## Selecting a crystal by its net spin moment per atom from among films that contain iron

Which of 12 films that contain iron has a net spin moment per atom of 1.991 μB, within 0.050 μB? The net spin moment per atom is calculated for one candidate at a time, with WC in SIESTA.

The table below lists the mean nearest-neighbour distance of every candidate, taken from earlier calculations.

| candidate | crystal structure | film | mean nearest-neighbour distance (Å) |
|---|---|---|---|
| Fe3Ni2(0001) | R-3m | 8.1 Å | 2.3225 |
| MnFe2Ni3(110) | – | 10 Å, Mn at the surface | 2.4499 |
| FePdRh2(110) | – | 8 Å, Fe at the surface | 2.5806 |
| FePt2Ru(110) | – | 8 Å, Ru at the surface | 2.6048 |
| FeNi(110) | P4/mmm | 7.0 Å | 2.4310 |
| MnFePt2(110) | – | 8 Å, Mn at the surface | 2.6541 |
| Fe2Ni3Ru(110) | – | 10 Å, Ru at the surface | 2.4515 |
| FePt(110) | – | 8 Å, Fe at the surface | 2.6224 |
| AlFe2Ni3(110) | – | 10 Å, Al at the surface | 2.4639 |
| MnFeNi(110) | – | 8 Å, Fe at the surface | 2.4307 |
| FeCo(010) | Cmme | 7.9 Å | 2.3805 |
| FeCoPt2(110) | – | 8 Å, Co at the surface | 2.5412 |

Earlier results for films that contain iron show that those with a larger mean nearest-neighbour distance mostly have a smaller net spin moment per atom. This guides the choice of the next candidate.

We begin with Fe2Ni3Ru(110), which gives 1.359 μB. This is too low, so a crystal with a smaller mean nearest-neighbour distance is chosen next: Fe3Ni2(0001), with a mean nearest-neighbour distance of 2.3225 Å. It gives 2.008 μB. The result for Fe3Ni2(0001), 2.008 μB, is close enough to the target, and the search is complete.